In this part we want to find the thickness of a film with (0001) faces at which the ionisation energy of TiNiO3 (R-3) reaches 2.41 eV, within 0.20 eV. To answer this we ran calculations with PBE in VASP 6.6.1. The calculations could be done at 4.6, 9.2, 13.8 and 18.4 Å only.

At 9.2 Å, the result is 5.33 eV. This is too high, and one run cannot tell us which way to go, so we tried 13.8 Å next. It gives 6.87 eV. This moved away from the target, so the next run is on the other side, at 4.6 Å: 2.30 eV. That lies within the tolerance of the target, so no more runs are needed.